Which share of Y replaced by In gives YCuO2 (R-3m) a lattice parameter a of 3.51 Å, within 0.01 Å, is the question here, and calculations with PBEsol in Quantum ESPRESSO settle it. Only the settings 0, 33.3, 66.7 and 100 % enter the calculations, so the answer must come from among them.

Starting at 66.7 %, we find 3.37 Å.

The value lies below the target. One run alone does not reveal the direction, so we try 100 % next and obtain 3.30 Å.

A linear estimate places the target at about 0 %. Taking the nearest available setting, 0 %, we obtain 3.51 Å.

This meets the target of 3.51 Å within the tolerance, so no further runs are needed.